Finding the biaxial strain in the (11-20) plane that gives ScAl2InO6 (R3) a desired volume per atom

To find out which biaxial strain in the (11-20) plane gives ScAl2InO6 (R3) a volume per atom of 10.62 Å³, within 0.03 Å³, we carry out a series of RPBE calculations in SIESTA 5.4.2. Calculations are available only at the following settings: -2, -1, 0, +1 and +2 %.

The first run, at -2 %, gives 10.20 Å³. The value so far is too low. Since stretching a crystal usually gives it more volume, the next setting to try is 0 %, which gives 10.49 Å³. Following a straight line through the previous two results leads to about +0.9 %, so the next run is at +1 %. It gives 10.63 Å³. This is within the tolerance, so the search ends here after three runs.